The search concerned Pd8PI (P-4): at which strain along [110] under uniaxial stress would its uniaxial stress be -2.13 GPa, within 0.20 GPa? It was carried out with PBE in CP2K 2026.2. No settings other than -2, -1, +1 and +2 % could be used for the runs.

The first run, at +1 %, gave 1.03 GPa.
So far the result had been too high. It is known that more stretching needs more tensile stress. The search therefore moved to -1 %, and this gave -1.06 GPa.
A straight line through the last two runs reached the target at about -2.0 %. The nearest available setting was -2 %, which gave -2.17 GPa.
The result was therefore close enough to the target of -2.13 GPa, and no further runs were made.